# Locating a chosen minimum direct gap within crystals that contain aluminium

The aim of this search is a minimum direct gap of 0.947 eV within 0.100 eV among 14 crystals that contain aluminium. The minimum direct gap of each candidate was calculated individually with revPBE in GPAW.

Earlier calculations provide the mean nearest-neighbour distance for each candidate, as listed in the following table.

```
candidate	structure	mean nearest-neighbour distance (Å)
Al2BN3	I-4m2	1.7847
MgAl2S4	spinel	2.4508
AlSb	wurtzite	2.7074
Al3SbAsP	Imm2	2.5029
YAlO3	R-3c	1.9894
Al2GaInN4	P3m1	1.9586
AlSb	zinc blende	2.7092
Al2SbAs	P-4m2	2.5735
Al2InAs3	P3m1	2.5217
AlGa3As2P2	Amm2	2.4407
GaAlN2	P-4m2	1.9413
ScAl2GaN4	P3m1	1.9535
AlBAs2	P-4m2	2.2495
Al2GaInO6	R3	1.9465
```

In earlier results for crystals that contain aluminium, the ones whose mean nearest-neighbour distance is larger mostly have a minimum direct gap that is smaller. This trend, which I apply only within crystals that contain aluminium, guided the choice.

1. Starting with Al2InAs3, I obtain 0.634 eV.
2. Because this is too low, I picked AlGa3As2P2 next, with a smaller mean nearest-neighbour distance (2.4407 Å). The calculation yields 0.958 eV.

The search therefore ends here, with this crystal as the one sought.